### Tuning the Fermi velocity of ZrN (rock salt) by shear strain between [110] and [001]

This search determines the shear strain between [110] and [001] that brings the Fermi velocity of ZrN (rock salt) to 10.357 ×10⁵ m/s, within 0.005 ×10⁵ m/s. Calculations use r2SCAN and are performed in the unnamed code. Runs are available only at the following settings: 0, +0.75, +1.5 and +2.25 %.

First run: setting 0 %, result 10.385 ×10⁵ m/s. The first run used a setting at one end of the available range and gave a value above the target. Only settings on one side remain. The next run uses +1.5 % and gives 10.319 ×10⁵ m/s. The last two results, joined by a straight line, put the target near +0.64 %. The run is made at +0.75 %, the closest available setting, and gives 10.357 ×10⁵ m/s. The search is terminated: the tolerance is satisfied after three runs.